Using PBE in Quantum ESPRESSO, we search for the pressure at which the density of NbVN2 (P3m1) lies within 0.020 g/cm³ of 6.083 g/cm³. Only the settings 0, 1.5, 3 and 6 GPa are open to calculation, so the search proceeds over this list alone.

We begin at 3 GPa and obtain 6.042 g/cm³. So far the value is too low. Since pressure raises the density, the next setting should lie on the side that corrects this, and we therefore try 6 GPa, which gives 6.119 g/cm³. The search therefore ends without a setting that satisfies the tolerance. Between the neighbouring settings 3 GPa and 6 GPa the result passes through the target of 6.083 g/cm³, but neither run lands close enough to it. The best we can offer is 6 GPa, with 6.119 g/cm³. Interpolating linearly between the two results, we would expect to reach the target at about 4.6 GPa.